For Si2GeO6 (C222), the strain along [001] under uniaxial stress is varied until the band gap comes to 7.808 eV, within 0.006 eV. The calculations use GLLB-SC in GPAW 26.7.0. The structures used here come from an earlier relaxation with PBE. The choice of setting is restricted to -0.8, 0, +0.8 and +1.6 %.

Starting at +1.6 % gives 7.719 eV. Because the first run sat at the edge of the range and its value was too low, the search can only move in one direction. 0 % is next and yields 7.809 eV. This is within the tolerance, and the search ends after two runs.